A target elastic constant C33 of 298 GPa, with a tolerance of 3 GPa, is set for AlInO3 (R3m). The required biaxial strain in the (0001) plane is located by calculations with PBEsol in Quantum ESPRESSO. The available settings are limited to -2.4, -1.2, 0, +1.2 and +2.4 %.

The initial calculation is performed at 0 % and yields 323 GPa. The value lies above the target. To establish the direction, a further run is made at -2.4 %, which gives 353 GPa. By linear estimate, the target should be reached at about +2.0 %. The next run is therefore made at +2.4 %, which gives 296 GPa. The target of 298 GPa is thereby met within the tolerance. No further runs are needed.